Which of 13 crystals of space group Immm that contain boron has a formation energy of -0.16 eV/atom within 0.03 eV/atom? To answer this, candidates were calculated one after another using MACE-MPA-0 as implemented in MACE 0.3.16.

The table below gives the mean nearest-neighbour distance of each candidate, taken from earlier calculations.

| candidate | mean nearest-neighbour distance (Å) |
|---|---|
| ZrVB4 | 1.9863 |
| VCrB4 | 1.8953 |
| MoB4 | 1.8958 |
| ReB4 | 1.8885 |
| YScB4 | 2.0962 |
| Cr3B4 | 1.9193 |
| Fe2MoB4 | 1.9431 |
| Mn3B4 | 1.8971 |
| Co2MoB4 | 1.9331 |
| WB4 | 1.8999 |
| V3B4 | 1.9612 |
| CoW2B2 | 2.1018 |
| CrMoB4 | 1.9416 |

The choice of the next candidate draws on earlier results for crystals of space group Immm that contain boron, in which a larger mean nearest-neighbour distance was mostly accompanied by a lower formation energy.

We began with Mn3B4, obtaining a formation energy of -0.49 eV/atom. Being below the target, this result points to a smaller mean nearest-neighbour distance. ReB4, with 1.8885 Å, was therefore calculated next and gives -0.08 eV/atom. As the result exceeds the target, we turned to MoB4, whose mean nearest-neighbour distance is larger (1.8958 Å). The calculated value is -0.18 eV/atom. This is the crystal sought, identified after three runs.